The aim is to find, among 11 crystals of space group R-3m, one with a bulk modulus of 31 GPa (tolerance 7 GPa). Each candidate is calculated in turn with PET-OMAD-S in UPET 0.3.1.

The table lists the volume per atom for each candidate, from previous calculations.

| candidate | volume per atom (Å³) |
|---|---|
| Ta2CS | 13.4 |
| Ca4Au2PbBi | 26.1 |
| Ni3Pb2Se2 | 18.2 |
| RbInSe2 | 28.2 |
| Sr2BrN | 23.7 |
| CuAg3Ru4 | 14.3 |
| Sc2AlGa3 | 17.1 |
| ZrSn3Te8 | 30.7 |
| Mg3ZnGe2O8 | 10.2 |
| InTlS2 | 23.4 |
| LiSbTe2 | 27.3 |

For crystals of space group R-3m, previous results show a trend: larger volume per atom, mostly lower bulk modulus. The choice of candidates follows it.

1. I started with Sc2AlGa3. Result: 84 GPa.
2. Since the value is too high, a larger volume per atom is needed. InTlS2, with 23.4 Å³, gives 53 GPa.
3. A linear estimate through the last two runs gives about 27.9 Å³ in volume per atom. The closest candidate not yet run is RbInSe2, at 28.2 Å³. It gives 39 GPa.
4. The result is too high. ZrSn3Te8, whose volume per atom is 30.7 Å³ and so larger, gives 28 GPa.

This crystal meets the target within the tolerance. Total: four runs.